The question addressed is at which pressure the Drude plasma energy of LaTe (rock salt) reaches 5.097 eV, within 0.020 eV. This is answered by PBE calculations in VASP 6.6.1. Calculations can be carried out only at the following settings: 0, 1.5, 3 and 4.5 GPa.

A first run was made at 0 GPa, giving 4.788 eV. As the value from the first run, made at the edge of the available settings, was too low, only settings on one side are left to be considered. The run with 3 GPa gives 5.013 eV. Drawing a straight line through the last two results gives about 4.1 GPa for the target. At 4.5 GPa, the nearest setting available, 5.100 eV was found. The tolerance is met, so the search is ended here.